This search looks for the share of Se replaced by S at which the mean nearest-neighbour distance of WMoSe4 (single layer) equals 2.4013 Å within 0.0060 Å. Each run is an r2SCAN calculation in VASP 6.6.1. In this workflow I am limited to the settings 0, 25, 50, 75 and 100 %.

My first run is at 75 % and gives 2.4229 Å. This is too high. To learn which way to move, I run a second point at 25 %, which gives 2.4671 Å.

From the last two runs, a linear estimate gives roughly 99 %. I use 100 %, as close as the settings allow, and get 2.4050 Å. This result is close enough to the target of 2.4013 Å, and I end the search after three runs.